### Which pressure puts the mean nearest-neighbour distance of Nb (bcc) where I want it

I am searching for the pressure that brings the mean nearest-neighbour distance of Nb (bcc) to 2.79 Å, within 0.01 Å. Each run is an r2SCAN calculation in the unnamed plane-wave code. For this, I am restricted to runs at 0, 5, 10, 15 and 20 GPa.

Run 1 at 0 GPa: 2.86 Å.

The current value is too high, and pressure usually brings the atoms closer together. That points me to 5 GPa, which came out at 2.83 Å.

Drawing a straight line through the last two points puts the target near 11.7 GPa. At 10 GPa, the nearest available, the result is 2.81 Å.

By a straight line through the last two results, the target lies at about 15.0 GPa. I ran the nearest setting, 15 GPa, and got 2.79 Å.

Good enough: the result is within tolerance, and I made four runs in total.